## Selecting among crystals that contain gallium by mean nearest-neighbour distance

Which of 13 crystals that contain gallium has a mean nearest-neighbour distance of 2.87 Å, within 0.04 Å? The mean nearest-neighbour distance is calculated with optB88-vdW in CP2K, one candidate at a time. Each candidate comes with its mean atomic mass, which is already known:

| candidate | structure | mean atomic mass (u) |
|---|---|---|
| GaInAsP | P3m1 | 72.6 |
| MgGaAgPt | F-43m | 99.2 |
| Al3Ga2InAs6 | P3m1 | 65.4 |
| NaGaTe2 | R3m | 87.0 |
| Ga5As2PN2 | Cm | 55.7 |
| GaN | zinc blende | 41.9 |
| Ga3In3As4P2 | Cm | 76.3 |
| Ga2AsN | Pmn2_1 | 57.1 |
| GaSb2 | Pa-3 | 104.4 |
| K2GaInS4 | I-4 | 48.9 |
| ScGaN2 | P3m1 | 35.7 |
| GaInO3 | R3 | 46.5 |
| AlGaIn2Sb4 | Pm | 101.7 |

Among crystals that contain gallium, a higher mean atomic mass mostly goes with a larger mean nearest-neighbour distance, as earlier results show. The search uses this to pick candidates. The first candidate is GaN, with a mean nearest-neighbour distance of 1.98 Å. Below the target: the next choice is MgGaAgPt, with a higher mean atomic mass of 99.2 u, giving 2.80 Å. A straight line through the last two points reaches the target at a mean atomic mass near 104.1 u. Closest among the rest is GaSb2, with 104.4 u, giving 2.89 Å. Its value matches the target of 2.87 Å within the tolerance, so this is the crystal we were looking for.